This section searches 13 crystals that contain copper for one with a minimum optical phonon frequency of 39.7 cm⁻¹. A deviation of 5.0 cm⁻¹ is allowed. Each candidate is calculated separately with PBEsol in VASP 6.6.1. We begin with known values. The following table gives the bulk modulus of each candidate from earlier calculations.

```
candidate   structure  bulk modulus (GPa)
NbCu3Te3Se        R3m               37.87
LuYCuOs         F-43m              118.66
CuPt           P4/mmm              225.73
NiCu             R-3m              199.04
CuAgCl2         P-4m2               46.91
CaCu2Si2       I4/mmm              102.11
NbCu           P4/mmm              181.95
Cu3AuO2          R-3m              126.44
Be2AlCuS4       I-42m               93.75
CuPtIrRu         P4mm              280.35
Sc2CuAgO4       P-6m2              141.95
CdCu2SiSe4      I-42m               69.74
CdCu2SiTe4      I-42m               55.91
```

Among crystals that contain copper, a higher bulk modulus mostly goes with a higher minimum optical phonon frequency. This is known from earlier results. It helps us choose the next candidate.

For the first run, I chose CuAgCl2. Its calculated minimum optical phonon frequency is 24.3 cm⁻¹. Since the value is too low, the search moves to a higher bulk modulus. The next candidate is CdCu2SiSe4, with 69.74 GPa. It gives 42.6 cm⁻¹. The target of 39.7 cm⁻¹ is met within the tolerance. The search over crystals took two runs.